**Finding the right elastic constant C12 among crystals of space group R3m**

Using SevenNet 0.13.0 with SevenNet-l3i5, we calculate the elastic constant C12 of 11 crystals of space group R3m one at a time until one comes within 7.0 GPa of 43.0 GPa.

From earlier calculations, we have the following values of mean nearest-neighbour distance for the candidates.

```
candidate   mean nearest-neighbour distance (Å)
Y2ScInN4                                  2.373
Ta2Co9Mo                                  2.480
InAg3Au                                   2.928
KGdSeO                                    2.701
ZnGeN2                                    1.891
Al4Sb2AsP                                 2.526
Al4AsP3                                   2.387
Zr7NbC4                                   2.253
Al2GaB2N5                                 1.709
Sn4TeS7                                   2.634
Li4Mg2GaAu                                2.796
```

Earlier results for crystals of space group R3m show that those with a larger mean nearest-neighbour distance mostly have a lower elastic constant C12, which helps guide the choice here. First up is Li4Mg2GaAu, which gives 30.5 GPa. The value falls short, so we move to KGdSeO, with a smaller mean nearest-neighbour distance of 2.701 Å, and obtain 41.1 GPa. So this crystal is the one sought, found in two runs.